Finding the shear strain between [100] and [001] that gives Ga2SbAs (P-4m2) its target minimum direct gap

At which shear strain between [100] and [001] does the minimum direct gap of Ga2SbAs (P-4m2) hit 0.76 eV, within 0.02 eV? We find out by running HSE06@PBE calculations in GPAW. We did not relax the structures in this step. That had already been done with LDA. The settings available for runs are 0, +1.12, +2.25 and +3.38 %, and only those.

Starting point: +3.38 %, which gives 0.72 eV. Run one was already at the end of the range, and the value was too low. That leaves one direction to go, so the next run used +1.12 %. Result: 0.88 eV. With the target somewhere between +1.12 % and +3.38 %, we pick +2.25 % from that range. It comes out at 0.81 eV. The search ends without a match. +2.25 % and +3.38 % are neighbouring settings whose results bracket 0.76 eV, yet both miss the tolerance. Best available: +3.38 %, with 0.72 eV. Interpolating linearly between them gives about +2.9 %.